**Pressure as a control parameter for the lattice parameter a of CeCu2Si2 (I4/mmm)**

The pressure at which the lattice parameter a of CeCu2Si2 (I4/mmm) reaches 4.0751 Å, within 0.0060 Å, was determined from MACE-MPA-0 calculations performed with MACE 0.3.16. The search is limited to the values 0, 4, 8 and 12 GPa, at which calculations can be performed.

The first calculation, performed at 4 GPa, yielded 4.0242 Å.

The value obtained so far was too low. Since pressure usually shortens the lattice parameters, the search moved to 0 GPa, which gave 4.0740 Å.

With this value, the target is reproduced within the tolerance, and the search was terminated.